# Matching a required substitution energy within a set of point defects in crystals that contain titanium

The question is which of 14 point defects in crystals that contain titanium has a substitution energy of 4.328 eV, within 0.300 eV. The substitution energy is calculated for one candidate at a time with r2SCAN+rVV10 in the unnamed code. From earlier calculations, change in volume per atom is available for every candidate and is given in the table below.

\begin{tabular}{lrrr}
\hline
candidate & crystal structure & defect & change in volume (\%) \\
\hline
Li2TiF6 & P4\_2/mnm & Bi-doped, cell of 36 atoms & 4.40 \\
TiSn3S8 & R-3m & Sb-doped, cell of 48 atoms & 0.11 \\
TiAlCu2 & Heusler & Ni-doped, cell of 32 atoms & -0.45 \\
TiCoSi & P-62m & Ni-doped, cell of 27 atoms & 0.20 \\
Sr3Ti2O7 & I4/mmm & Se-doped, cell of 48 atoms & 3.67 \\
TiZnO3 & R3c & Zr-doped, cell of 40 atoms & 1.82 \\
BaSr2Ti3O9 & P-3m1 & Sc-doped, cell of 30 atoms & 2.65 \\
Ti2Al2Cu2PtIr & P-4m2 & Si-doped, cell of 32 atoms & -0.45 \\
Ti3VAl2C2 & P3m1 & Hf-doped, cell of 32 atoms & 1.29 \\
Ti2Te2C & I4/mmm & P-doped, cell of 25 atoms & -1.19 \\
NaTiO2 & R3m & Pb-doped, cell of 28 atoms & 8.37 \\
TiCo2 & cubic Laves & Cu-doped, cell of 24 atoms & 0.67 \\
TiNiO3 & R-3 & Al-doped, cell of 40 atoms & -0.73 \\
Ti3Ga & P6\_3/mmc & Pb-doped, cell of 24 atoms & 2.37 \\
\hline
\end{tabular}

Previous results on point defects in crystals that contain titanium were used as a guide. For these, a larger change in volume per atom has mostly been accompanied by a higher substitution energy. Starting with Hf-doped Ti3VAl2C2, a value of 0.365 eV is found. As the result is below the target, Bi-doped Li2TiF6 was chosen next for its larger change in volume per atom (4.40 %). This gives 8.221 eV. The linear estimate based on the last two points gives a change in volume per atom of about 2.86 %. Among the candidates not yet calculated, Sc-doped BaSr2Ti3O9 is closest at 2.65 %. It gives 1.732 eV. A linear estimate from the last two results places the target near a change in volume per atom of 3.35 %. The closest remaining candidate is Se-doped Sr3Ti2O7, at 3.67 %, which gives 5.657 eV. The search is concluded without a match. Based on the results so far and the selection rule used, the sought crystal should have a change in volume per atom between 2.65 % and 3.67 %, but none of the untried candidates falls in that range. The closest result, 5.657 eV, was obtained for Se-doped Sr3Ti2O7.